The aim is to find the biaxial strain in its plane that brings the minimum direct gap of NbReMo2S8 (single layer) to 1.636 eV within 0.010 eV. We calculate this with HSE06 in VASP. A relaxation with PBEsol provides the crystal structures used here. We compute this quantity only at 0, +1, +2 and +3 %.

At +2 %, the calculation yields 1.550 eV. This lies below the target, and one point cannot show how the value changes, so a second run follows at 0 %. It gives 1.711 eV. A straight line through the last two runs reaches the target at about +0.9 %. The nearest available setting, +1 %, gives 1.636 eV. This run satisfies the tolerance and completes the search.

For reference, the table below gives each run in chronological order.

| strain (%) | minimum direct gap (eV) |
|---|---|
| 2 | 1.550 |
| 0 | 1.711 |
| 1 | 1.636 |